For Pd4SiGe3 (P2_1/m), the pressure is varied until the calculated lattice parameter b equals 3.423 Å within 0.006 Å. All runs use PBEsol in the unnamed plane-wave code. Calculations are available only at the following settings: 0, 3, 6, 9 and 12 GPa.

The first run, at 6 GPa, gives 3.438 Å. At this stage the result is too high. It is known that pressure usually shortens the lattice parameters. The search therefore moves to 12 GPa, where the value is 3.381 Å. With the target enclosed by the values at 6 GPa and 12 GPa, the search continues at 9 GPa, which yields 3.410 Å. The neighbouring settings 6 GPa and 9 GPa give results on either side of 3.423 Å, and both miss the tolerance. The best available setting is therefore 9 GPa, with 3.410 Å. On a straight line between the two results, the target corresponds to about 7.6 GPa.